Selecting among crystals of space group P3m1 that contain carbon by bulk modulus

Which of 15 crystals of space group P3m1 that contain carbon reaches a bulk modulus of 97.69 GPa, within 10.00 GPa? Candidates are calculated one after another with MACE-MPA-0 in MACE 0.3.16.

The candidates and their formation energies, from earlier calculations:

\begin{tabular}{lr}
\hline
candidate & formation energy (eV/atom) \\
\hline
VMoSiC & -0.209 \\
V3Ge2Sn2C3 & 0.510 \\
NbV5C3N3 & -0.746 \\
TiVC & -0.557 \\
PtSiSnC & 0.049 \\
HfNbWC3 & -0.511 \\
Si4GeC5 & -0.132 \\
TiTa2SiC4 & -0.086 \\
NbGaGeC & 0.219 \\
Ge3Sn5C4 & 0.541 \\
PtSnPbC & 0.491 \\
TiTa3Nb4C4 & -0.585 \\
Nb2WCN2 & -0.578 \\
TiMo3CN3 & -0.508 \\
Si5SnC6 & -0.031 \\
\hline
\end{tabular}

Earlier results for crystals of space group P3m1 that contain carbon mostly pair a higher formation energy with a lower bulk modulus. The next candidate is chosen on that basis.

1. Candidate one, TiVC, yields 201.23 GPa.
2. The result is above target. Next is Si4GeC5, with a higher formation energy of −0.132 eV/atom, giving 205.89 GPa.
3. Si4GeC5 does not follow the rule of thumb. Its result moved away from the target, so formation energy alone does not decide. To bring the value down, PtSnPbC (formation energy 0.491 eV/atom, so higher) is tried: 63.68 GPa.
4. Estimating linearly, the target corresponds to a formation energy of about 0.342 eV/atom. NbGaGeC, at 0.219 eV/atom, is run next and gives 68.51 GPa.
5. The result is below target. Next is Si5SnC6, with a lower formation energy of −0.031 eV/atom, giving 196.23 GPa.
6. Linear estimate: formation energy near 0.162 eV/atom. The nearest remaining candidate, PtSiSnC at 0.049 eV/atom, gives 104.60 GPa.

That meets the target within the tolerance. This crystal is the one sought, and the search ends here.